Among 9 crystals of space group P-6m2, one with a minimum optical phonon frequency of 136.69 cm⁻¹ within 6.00 cm⁻¹ is sought. Each candidate is calculated separately using PBE in VASP 6.6.1. Earlier calculations provide the bulk modulus for all candidates, as listed below.

| candidate | bulk modulus (GPa) |
|---|---|
| TaVN2 | 323.93 |
| NaCuHg | 27.67 |
| LiInO2 | 114.42 |
| VWN2 | 351.54 |
| V2SiS2N2 | 184.29 |
| TiWSi2 | 168.27 |
| Sc2InCuO4 | 123.57 |
| WMoSb2 | 146.20 |
| Al2CuAgO4 | 155.45 |

For crystals of space group P-6m2, earlier results indicate that the minimum optical phonon frequency is mostly higher when the bulk modulus is higher. This rule guided the next choice.

The search begins with V2SiS2N2, which gives 147.29 cm⁻¹.

Too high a value calls for a lower bulk modulus. The next candidate, TiWSi2 with 168.27 GPa, gives 157.88 cm⁻¹.

The value for TiWSi2 is further from the target than expected from its bulk modulus, which shows that bulk modulus is not all that counts. Because the result is too high, WMoSb2 is calculated next, as its bulk modulus of 146.20 GPa is lower. It gives 137.81 cm⁻¹.

The search ends here, as this crystal fits the target. In total, three runs were made.